## Ti6Si2B (P-62m): biaxial strain in the (0001) plane required for a given volume per atom

The biaxial strain in the (0001) plane is sought at which Ti6Si2B (P-62m) has a volume per atom of 14.1 Å³ (tolerance 0.1 Å³). Runs are done with PBEsol in VASP. Only -0.8, 0, +0.8 and +1.6 % are available as settings for the runs.

The initial calculation is made at +1.6 % and returns 14.5 Å³.

The result so far is too high, and stretching a crystal usually gives it more volume. On that basis the search continues with 0 %, which returns 14.3 Å³.

The last step went the right way but not far enough. The next run, at -0.8 %, gives 14.1 Å³.

The search ends here, since the result is close enough to the target. Total: three runs.